**Biaxial strain in the (0001) plane needed for Bi2S3 (R-3m) to reach a target strain normal to the plane**

At which biaxial strain in the (0001) plane does the strain normal to the plane of Bi2S3 (R-3m) come to 1.780 %, within 0.200 %? optB88-vdW calculations in CP2K were used to find out. Runs were possible only at -1.5, -0.75, +0.75 and +1.5 %.

The starting point was -0.75 %. The result was 0.828 %. The last result was too low. The next setting, -1.5 %, was chosen on the side indicated by the fact that a crystal that is stretched in a plane usually gets thinner across it. It gave 1.650 %. This was within the tolerance, and the search ended after two runs.